### Which of the crystals that contain boron has the wanted shear modulus

A shear modulus of 112 GPa, within 6 GPa, is sought among 10 crystals that contain boron. The shear modulus of each candidate is obtained separately from a PET-MAD-S 1.6 calculation in UPET. For each candidate the mean nearest-neighbour distance is already known from earlier calculations, and these values are collected in the following table.

| candidate | structure | mean nearest-neighbour distance (Å) |
|---|---|---|
| InBSbAs | P3m1 | 2.2718 |
| WMoB4 | P-3m1 | 1.9378 |
| ThLaRu6B4 | P6/mmm | 2.3473 |
| B5PN4 | R3m | 1.5854 |
| AlB4Sb5 | R3m | 2.3059 |
| Ga4B2Sb5P | P1 | 2.3184 |
| AlB3As2P2 | R3m | 2.0756 |
| InB5N6 | Cm | 1.5347 |
| BaB6 | Pm-3m | 1.9538 |
| GaB3P2N2 | Amm2 | 1.7830 |

Earlier results for crystals that contain boron show that those with a larger mean nearest-neighbour distance mostly have a lower shear modulus, and this guides the choice of candidates.

The calculation for WMoB4, the first candidate, yields a shear modulus of 194 GPa. To bring the result down, a crystal with a larger mean nearest-neighbour distance is needed, and InBSbAs, with a mean nearest-neighbour distance of 2.2718 Å, gives 39 GPa. Following a straight line through the last two results, the target should lie at a mean nearest-neighbour distance of about 2.1145 Å. The nearest candidate still available is AlB3As2P2, with 2.0756 Å, and it gives 84 GPa. A linear estimate through the previous two points places the target at a mean nearest-neighbour distance near 1.9535 Å. Of the untried candidates, BaB6 with 1.9538 Å lies closest and comes out at 113 GPa. The result lies within the allowed deviation from the target, and this crystal ends the search.